### Tuning the surface energy of NbMoN2 (P-6m2) by thickness of a film with (11-20) faces

The surface energy of NbMoN2 (P-6m2) should come to 2.027 J/m², within 0.006 J/m². The thickness of a film with (11-20) faces that achieves this is sought with PBEsol in VASP. The available settings are 4.4, 5.9, 7.3 and 8.8 Å, and nothing in between can be run.

At 8.8 Å, the first result is 1.952 J/m². Run one took an extreme setting and fell short. Settings on one side are all that is left. Trying 5.9 Å gives 2.031 J/m². That is within the tolerance of the target, so the search ends.